The question was which of 13 crystals that contain magnesium had a longitudinal speed of sound of 7.306 km/s, within 0.200 km/s. We calculated the longitudinal speed of sound one candidate at a time, with PET-MAD-S 1.6 in UPET.

Each candidate came with a known mean atomic mass, shown below.

```
candidate,structure,mean atomic mass (u)
La4MgIn3Ag8,Pm-3m,112
Mg2AsBr,R3m,51
Mg4HfN4,P-43m,37
MgAg,CsCl type,66
Mg4Al3In,R-3m,37
Mg4As2O9,P-3c1,26
MgTiB4,Immm,19
NaMgSb,P4/nmm,56
RbMgF3,cubic perovskite,33
Mg4Sb2O9,P-3c1,32
MgPbS2,P4/mmm,74
Ca2Mg4As3N,Cm,42
Mg2AgAu,P4/mmm,88
```

For crystals that contain magnesium, earlier data linked mean atomic mass and longitudinal speed of sound. A higher mean atomic mass mostly came with a lower longitudinal speed of sound. That guided which candidate we tried. First came Ca2Mg4As3N. Its longitudinal speed of sound was 5.408 km/s. The value fell short, so we moved to a lower mean atomic mass. MgTiB4, at 19 u, gave 9.958 km/s. The linear estimate gave a mean atomic mass of about 32 u. Mg4Sb2O9, at 32 u, was the nearest candidate left. Its result was 7.465 km/s. This was the one. It met the target of 7.306 km/s, and the search ended after three runs.